Using PBE in VASP 6.6.1, the biaxial strain in the (001) plane was adjusted from run to run to bring the effective electron mass of ZrSi4GeN8 (Pm) to 0.825 mₑ, within 0.020 mₑ. The available settings are limited to -3.6, -2.4, -1.2 and 0 %.

The first run, at 0 %, gives 0.693 mₑ.

An undershoot at the very first run, which used the outermost setting, leaves a single direction open. Moving one step in that direction, to -1.2 %, gives 0.823 mₑ. That lies close enough to 0.825 mₑ, and the search stops after two runs.